Goal: find the share of Li replaced by Na that gives Li2O (antifluorite) a band gap of 1.9 eV, to within 0.1 eV. Each run is a PBEsol calculation in VASP. Calculations exist for 0, 25, 62.5, 87.5 and 100 % and for no other settings.

At 87.5 %, the first run gives 2.1 eV. The value is too high, but the direction is not yet known. A second run at 100 % gives 1.9 eV. The target is met at 100 %, with 1.9 eV, after two runs.